# Locating the share of Sr replaced by Ba that gives Sr2ZrO4 (I4/mmm) a chosen density

Target: a density of 5.640 g/cm³ for Sr2ZrO4 (I4/mmm), within 0.050 g/cm³. The setting varied is share of Sr replaced by Ba, and each run uses PBEsol in VASP 6.6.1. Calculations are restricted to 0, 25, 50, 75 and 100 %, with no values in between.

The search starts at 100 %, which gives 6.152 g/cm³. Too high at the first, end-of-range setting. That leaves settings on one side only. The next, 75 %, gives 5.910 g/cm³.

By a linear estimate the target lies at about 47 %. The nearest setting is 50 %, and it returns 5.659 g/cm³. That meets the target of 5.640 g/cm³ within the tolerance, and the search stops after three runs.

For reference, the runs are tabulated here in the sequence in which they were made.

<table>
<tr><th>share replaced (%)</th><th>density (g/cm³)</th></tr>
<tr><td>100</td><td>6.152</td></tr>
<tr><td>75</td><td>5.910</td></tr>
<tr><td>50</td><td>5.659</td></tr>
</table>